### The thickness of a film with (11-20) faces at which ZnSiN2 (R3m) reaches a target surface energy

At which thickness of a film with (11-20) faces does the surface energy of ZnSiN2 (R3m) come to 1.497 J/m²? We accept results within 0.020 J/m². The calculations use PET-OMAD-S in UPET 0.3.1. The runs are limited to 4.6, 6.1, 7.6 and 9.2 Å.

The first result, at 7.6 Å, is 1.218 J/m². The result is too low. One run is not enough to show the direction. So we also run at 9.2 Å, which gives 1.152 J/m². The last step moved away from the target. We try 6.1 Å instead, on the other side. This gives 1.227 J/m². The last step helped, but it was too small. The next run is at 4.6 Å, further on. It gives 1.485 J/m². So the target of 1.497 J/m² is met within the tolerance. It took four runs.